## Picking from crystals that contain manganese by density

The aim is a crystal with a density of 6.521 g/cm³, within 0.300 g/cm³, chosen from 10 crystals that contain manganese. Candidates are calculated one by one with MACE-MPA-0 in MACE. The table below lists the mean atomic mass of each candidate, which is already known.

```
candidate,structure,mean atomic mass (u)
Mn4AlGaB4,Cmmm,35.97
La2MnAlO6,C2/m,45.57
MnCoNi,P3m1,57.52
NaLi5MnCl8,Immm,26.42
Mn3Ir,P6_3/mmc,89.26
VMnB2,Amm2,31.88
SrCaZrMnO6,Pmmm,36.99
MnNi9PtRu,P4mm,73.28
MnFeNiPt,Pmm2,91.14
MnFeNiPd,Pmmm,68.97
```

Within crystals that contain manganese, earlier results point to a trend: the mean atomic mass and the density mostly increase together. I choose the next candidate with this in mind.

To begin, I calculate MnFeNiPd and obtain a density of 8.702 g/cm³. The result is too high. The next candidate should have a lower mean atomic mass, so I take MnCoNi, with 57.52 u, and obtain 8.364 g/cm³. Too high, then. I move to La2MnAlO6, whose mean atomic mass is lower at 45.57 u, and get 6.330 g/cm³. That is within the tolerance, so this is the crystal I was looking for.